### Finding a crystal of the required Debye temperature among crystals of space group R3m

Which of these 15 crystals of space group R3m comes to a Debye temperature of 634.4 K within 20.0 K? Candidates are taken one at a time, with PBEsol calculations in VASP. Known values of mean atomic mass for all candidates:

```
candidate   mean atomic mass (u)
Mg2Zn3SeS4                  45.2
AlGaIn2Sb4                 101.7
AlGa3InP5                   50.6
Cd5TeSeS3                   86.5
Al3B2As3P2                  38.9
YInN2                       57.9
Hg5TeSeS3                  130.6
Al3InSb3As                  79.5
AlGaIn3P5                   59.6
MgPbTeSe                   109.5
In5As2P3                    81.7
Zn5TeSeS3                   63.0
MgScGaO4                    29.0
SrZrO2                      52.7
Mg3Al2O6                    20.3
```

Previous results suggest that, for crystals of space group R3m, the Debye temperature is mostly lower where the mean atomic mass is higher. Candidates are picked with this in mind. A first run on In5As2P3 returns a Debye temperature of 268.8 K. The value falls short, so we pick Mg3Al2O6, with a lower mean atomic mass of 20.3 u. Result: 633.8 K. This is the crystal we were looking for, so the search stops here.